We want the pressure at which ZnAg2SnS4 (I-4) has a lattice parameter a of 5.6883 Å, give or take 0.0060 Å. The runs below use r2SCAN in the unnamed plane-wave code. Only the following settings are available for the runs: 0, 2, 4 and 8 GPa.

A first calculation at 0 GPa comes out at 5.8182 Å.

The value so far is too high. Since pressure usually shortens the lattice parameters, the next setting to try is 2 GPa, and that gives 5.7692 Å.

Drawing a straight line through the last two points puts the target near 5.3 GPa. The closest setting I can use is 4 GPa, and it gives 5.7314 Å.

The linear estimate through the last two runs is about 6.3 GPa. Running the nearest setting, 8 GPa, gives 5.6922 Å.

That is within the tolerance, so the search stops here.